The task is to find the share of Ni replaced by Au that brings the lattice parameter c of NiS (NiAs type) to 5.18 Å, within 0.01 Å, with PET-OMat-S calculations in UPET. No settings other than 0, 5.56, 8.33 and 16.67 % were accessible to the calculations.

The search starts at 16.67 %, which gives 5.30 Å. The value from the first run, made at an extreme setting, exceeds the target. With the search thus confined to one side, 8.33 % follows and gives 5.26 Å.

The target lies further on, and the run at 5.56 % yields 5.23 Å. A straight line through the last two runs reaches the target at about 0.9 %. The nearest available setting, 0 %, gives 5.18 Å. With this value inside the tolerance, no further runs are needed.